Among 11 crystals that contain barium, which has a band gap of 2.221 eV, within 0.200 eV? We calculate the band gap for one candidate after another with optB88-vdW in CP2K. Before the calculations, each structure was relaxed using r2SCAN. Each candidate's mean atomic mass, known in advance, is given below.

```
candidate     structure  mean atomic mass (u)
BaSr2Sn3O9       P4/mmm                 54.18
Ba2YInSe5        Cmc2_1                 97.03
Ba2CaN2          I4/mmm                 68.55
Ba3As2O8           R-3m                 53.06
Ba2CdN2          I4/mmm                 83.02
BaPb3              R-3m                189.73
Cs2Ba2Br3Cl3       Pmm2                 88.65
BaPt4Si4           I4/m                114.44
Ba2ZnN2          I4/mmm                 73.61
Ba2ZrTiO6        P4/mmm                 50.97
Ba2TiSnO6        P4/mmm                 53.72
```

Among crystals that contain barium, a higher mean atomic mass mostly goes with a smaller band gap, according to earlier results. The search uses this rule.

A first calculation, for BaPb3, yields a band gap of 0.000 eV. The result falls short of the target. We therefore choose BaPt4Si4, whose mean atomic mass is lower (114.44 u), and obtain 0.000 eV. This is too low, so a crystal with a lower mean atomic mass is tried next: BaSr2Sn3O9, whose mean atomic mass is 54.18 u. It gives 1.174 eV. The result is below target, so a lower mean atomic mass is called for. Ba2ZrTiO6 has 50.97 u and comes out at 2.208 eV. The condition is satisfied, and the search is complete after four runs.